Searching crystals that contain arsenic for a chosen band gap

The task is to find which of 13 crystals that contain arsenic has a band gap of 0.476 eV, within 0.090 eV. The band gap is calculated for one candidate at a time with LDA in ABINIT. The geometries used here come from an earlier relaxation with PBEsol.

We already have the mean atomic mass for all candidates, as listed here.

```
candidate  structure  mean atomic mass (u)
ScAlAs2         P3m1                    55
Ga3InAs4        Pmm2                    78
LiAsO3          R-3c                    26
Al3SbAs4       P-43m                    63
Ga2AsP          P3m1                    61
Nb2As3P           Cm                    74
NaAsF4          Cmcm                    29
AlGa4As5         I-4                    68
B2AsP           P3m1                    32
AlGaAsN         P3m1                    46
Al2AsP          P3m1                    40
NaYAsBr       P4/mmm                    67
GaAl3As4       P-43m                    56
```

Among crystals that contain arsenic, a higher mean atomic mass has mostly gone with a smaller band gap in earlier results, and the search uses this to choose the next candidate.

We start with ScAlAs2, which gives 1.418 eV. Too high, so we choose a higher mean atomic mass. The next candidate is AlGa4As5 (68 u), which gives 0.477 eV. Since this matches 0.476 eV within the tolerance, the search ends with this crystal.